Screening of crystals of space group F222 for a target value of density

For 16 crystals of space group F222, the task is to find one whose density equals 2.924 g/cm³ within 0.200 g/cm³, by calculating the density of single candidates in VASP 6.6.1 with PBE. The table below lists the candidates together with their mean atomic mass, which is available beforehand.

| candidate | mean atomic mass (u) |
|---|---|
| ZrNiSi2Ge2 | 58.56 |
| NbAl4Mo | 49.46 |
| GaIn3Te2Se2 | 103.42 |
| TiVSi4 | 35.19 |
| TiPdSi | 60.79 |
| TiTaAl4 | 56.12 |
| TiSiO4 | 23.32 |
| SrAl3Ga | 47.66 |
| NbNiSi4 | 43.99 |
| TiAl4W | 56.61 |
| InSn5 | 118.06 |
| ZrTiSi4 | 41.91 |
| HfNiSi2Ge2 | 73.10 |
| Na4SeSO8 | 23.64 |
| TaVSi4 | 57.37 |
| HfCoNiSi2 | 70.46 |

For crystals of space group F222, earlier results indicate that the density is mostly higher where the mean atomic mass is higher. The candidates are chosen on this basis.

TiSiO4 was calculated first and yielded 2.284 g/cm³.

Being below the target, the result points to a higher mean atomic mass. For TiVSi4 (mean atomic mass 35.19 u), the calculation gave 4.348 g/cm³.

A straight line through the last two results put the target at a mean atomic mass of about 27.00 u. Of the remaining candidates, Na4SeSO8 came nearest (23.64 u) and gave 2.818 g/cm³.

The target of 2.924 g/cm³ is thereby met within the tolerance, and this crystal is identified as the one sought.